We want to know at what biaxial strain in the (010) plane the density of W2TeSe3 (Imm2) comes to 9.724 g/cm³, give or take 0.030 g/cm³. To find out, we run PET-OMat-S+D3(BJ) in UPET. The available settings are -3.6, -2.4, -1.2 and 0 %. Nothing in between can be computed.

The first setting is 0 %, which gives 9.534 g/cm³. It helps to remember that stretching a crystal usually lowers its density. Our value is too low, so -1.2 % is the next setting on the right side, and it gives 9.704 g/cm³. The result lies within the tolerance, which completes the search.